The aim here is to find the thickness of a film with (110) faces at which InAgSe2 (I-42d) has a mean nearest-neighbour distance of 2.5824 Å, within 0.0020 Å, using PBE calculations in GPAW. The workflow supports runs at the following settings only: 4.4, 6.6, 8.8 and 10.9 Å.

We start at 4.4 Å, which gives 2.5576 Å. With the first run at the limit of the range giving too low a value, the remaining settings all lie on one side of it. Of these, 8.8 Å is taken next. The result is 2.5879 Å. The target is enclosed by the results at 4.4 Å and 8.8 Å. An intermediate setting, 6.6 Å, returns 2.5819 Å. That is within the tolerance of the target value, and no further runs are needed.